Which share of Sc replaced by Ga brings the band gap of Sc2GeO5 (C2/c) to 2.65 eV, within 0.08 eV, can be answered with PBEsol calculations in the unnamed code, and that is what was done here. Keep in mind that the available settings are limited to 0, 33.3, 41.7 and 100 %.

A first calculation at 41.7 % comes out at 3.27 eV. That is higher than wanted. To find out in which direction to move, a second run was done at 0 %, with the result 4.23 eV. The last step went the wrong way, so the next run is on the other side, at 100 %, giving 2.59 eV. That meets the target within the tolerance, so we can stop here.